## Data on crystals that contain carbon: selection by density

Among 12 crystals that contain carbon, a crystal with a density of 4.013 g/cm³, within 0.200 g/cm³, is sought. Calculations with r2SCAN in VASP 6.6.1 are carried out for one candidate after another.

Known values of the mean atomic mass for the candidates are given in the following table.

```
candidate   structure  mean atomic mass (u)
Zr5C2N3          R-3m                 52.22
Ta4BC            I422                124.44
Hf2Ti2NbC5        R3m                 60.57
Nb3BC          Pmc2_1                 60.31
WMo3C4           Pmm2                 64.97
TaRuCN         P6_3mc                 77.01
GePb4C           P3m1                152.24
Ge7C             P3m1                 65.05
Hf2TiC3         P-3m1                 73.48
Si6Ge5C            Cm                 45.31
MoSiC            I4mm                 45.35
Ta2VMoC4         C2/m                 69.60
```

In the earlier results for crystals that contain carbon, the density was mostly higher for crystals whose mean atomic mass is higher. This trend guided the order in which candidates were examined. TaRuCN is calculated first. A density of 10.174 g/cm³ is obtained. Since the value is too high, a candidate with a lower mean atomic mass is chosen. Si6Ge5C (45.31 u) gives 3.960 g/cm³. The target of 4.013 g/cm³ is matched within the tolerance by this crystal, and the search was closed after two runs.